The aim here is to find which of 9 crystals of space group P-6m2 has a transverse speed of sound of 2.1 km/s within 0.1 km/s, calculating the transverse speed of sound with PBEsol in VASP for one candidate at a time.

Earlier calculations give the volume per atom of every candidate, and these values are collected in the following table.

| candidate | volume per atom (Å³) |
|---|---|
| WMo2C3 | 10.2 |
| NaSr2AsI2 | 34.7 |
| Al3Ni | 14.2 |
| InNi3Bi | 16.0 |
| Nb2Mo3N5 | 10.2 |
| Cs3BrCl2 | 42.5 |
| Na2Be2SbAs | 20.7 |
| Sc7Ti | 22.6 |
| CsZnAs | 29.8 |

For crystals of space group P-6m2, previous results indicate that the transverse speed of sound is mostly lower when the volume per atom is larger, and the search made use of this.

The first calculation, for NaSr2AsI2, gives a transverse speed of sound of 1.6 km/s.

As the result falls short of the target, CsZnAs, with a smaller volume per atom of 29.8 Å³, is calculated next and gives 2.1 km/s.

CsZnAs meets the target with 2.1 km/s, close to 2.1 km/s, after two runs in all.